**Looking through crystals of four elements for a set value of minimum direct gap**

Using PBE in GPAW, we go through 15 crystals of four elements one at a time, looking for a minimum direct gap of 2.52 eV within 0.10 eV. For reference, these are the mean nearest-neighbour distances of the candidates from earlier calculations.

| candidate | mean nearest-neighbour distance (Å) |
|---|---|
| Na2SnI3Br3 (Fmm2) | 2.801 |
| KNaNb2O6 (R3m) | 2.034 |
| Cu2HgSiS4 (I-4) | 2.269 |
| KSbP2O8 (R-3) | 1.711 |
| KLiTe2H2 (Pm) | 2.026 |
| Mg2ZnAsP (P3m1) | 2.589 |
| Li3LaSeC (P3m1) | 2.394 |
| Y3Al2BN6 (P3m1) | 1.928 |
| CaMgAsI (Pmm2) | 2.758 |
| CaNbAsO6 (P312) | 1.949 |
| LuYSi2O7 (C2) | 1.758 |
| Cu6Hg3As4S12 (R3) | 2.344 |
| BaZnPF (P4/nmm) | 2.583 |
| CdSnSeS (R3m) | 2.843 |
| Mg2Cd2Te3Se (Amm2) | 2.734 |

Earlier results for crystals of four elements show that those with a larger mean nearest-neighbour distance mostly have a smaller minimum direct gap. We use this to guide the choice. The first candidate, BaZnPF, comes out at 0.45 eV. Too low, so we move to a smaller mean nearest-neighbour distance and try CaNbAsO6 (1.949 Å), which gives 2.48 eV. Close enough to 2.52 eV. This crystal is the one we were after.